# Searching crystals of space group P3m1 for a wanted elastic constant C33

The task is to find, among 10 crystals of space group P3m1, one with an elastic constant C33 of 121 GPa within 10 GPa. Each candidate is calculated in turn with PET-OMAD-S in UPET.

The volume per atom of each candidate is known from earlier calculations:

| candidate | volume per atom (Å³) |
|---|---|
| YInN2 | 16.6 |
| Mg3Cd3Se2S4 | 24.8 |
| Ta2WMoN4 | 10.3 |
| AlTlPt4P3I3 | 21.2 |
| Si2Sn | 24.4 |
| Ga2In4Sb5As | 31.5 |
| SnPb2C | 25.0 |
| ZnCd2TeS2 | 25.7 |
| NbSi3C4 | 11.3 |
| Ga3InB2As6 | 20.4 |

For crystals of space group P3m1, earlier results suggest that a larger volume per atom mostly comes with a lower elastic constant C33. The candidates are picked with this in mind.

First comes Ta2WMoN4. Its elastic constant C33 is 720 GPa.

Above the target: a larger volume per atom is needed, and Ga2In4Sb5As, at 31.5 Å³, gives 90 GPa.

Since the value is too low, the search moves to a smaller volume per atom. The choice is ZnCd2TeS2 (25.7 Å³), which gives 102 GPa.

A straight line through the last two results puts the target at a volume per atom of about 16.5 Å³. Of the crystals left, YInN2 comes nearest (16.6 Å³) and gives 114 GPa.

Here the crystal meets the target of 121 GPa, and no further candidates need checking.